A series of r2SCAN calculations with VASP 6.6.1 was used to identify the number of layers at which the electron affinity of MoS2 (P6_3/mmc) comes to 4.348 eV, within 0.009 eV. These calculations were performed on structures relaxed earlier with PBE+D3(BJ). Calculations are available only at the following settings: 1, 2, 3 and 4 layers.

An initial calculation at 1 layer yields 4.203 eV.
A value below the target at the limiting setting restricted the search to the settings on the opposite side. Accordingly, 2 layers was chosen for the second run, and it gave 4.263 eV.
The previous change moved the value toward the target without reaching it. Proceeding further, to 3 layers, yields 4.348 eV.
This lies within the tolerance of the target value, and the search therefore stops here.

The following table gathers the runs described above, arranged in the order in which they were made.

| layers | electron affinity (eV) |
|---|---|
| 1 | 4.203 |
| 2 | 4.263 |
| 3 | 4.348 |